To find the biaxial strain in the (001) plane that brings the maximum zone-centre phonon frequency without LO shift of Al3CuP2Se2 (P-4m2) to 446 cm⁻¹ (within 1 cm⁻¹), a series of r2SCAN calculations was run in the unnamed plane-wave code. Runs are available only at -1, 0, +1 and +2 %.

Run 1 was made at 0 % and gave 454 cm⁻¹. A second point is needed to find the direction, as the value is too high. At -1 % it is 463 cm⁻¹. Drawing a straight line through the last two results puts the target near +0.9 %. At +1 %, the nearest setting available, the result is 446 cm⁻¹. Since this is within tolerance, the search ends after three runs.